## Density of AlSb (zinc blende) as a function of biaxial strain in the (001) plane

At which biaxial strain in the (001) plane does the density of AlSb (zinc blende) reach 4.093 g/cm³, within 0.009 g/cm³? Calculations with PBE in SIESTA 5.4.2 are used to find out. For this, the options are -3.6, -2.4, -1.2 and 0 %, with nothing outside that list.

We start at 0 %, which gives 4.044 g/cm³. −2.4 % comes next, because the value is too low and stretching a crystal usually lowers its density. This run gives 4.155 g/cm³. The last two runs, joined by a straight line, suggest about −1.1 %. At −1.2 %, the nearest setting on offer, the result is 4.099 g/cm³. That falls within tolerance, which finishes the search in three runs.

Below is a summary of all runs, in the same order in which they were carried out.

```
strain (%)  density (g/cm³)
0                     4.044
−2.4                  4.155
−1.2                  4.099
```